Volume per atom of SiGe2 (I4_1/amd) as a function of biaxial strain in the (001) plane

Problem: find the biaxial strain in the (001) plane at which the volume per atom of SiGe2 (I4_1/amd) reaches 23.36 Å³ within 0.04 Å³. The volume per atom is calculated with optB86b-vdW in VASP. Only the settings 0, +1, +2 and +3 % can be computed.

A first calculation at 0 % returns 22.55 Å³. It is known that stretching a crystal usually gives it more volume. With the present value too low, the next run uses +1 % and gives 22.83 Å³. From the last two runs a linear estimate gives about +2.9 %, so the next run is at +3 %, the nearest setting to it. It returns 23.36 Å³. The result lies within the tolerance, so the search ends here.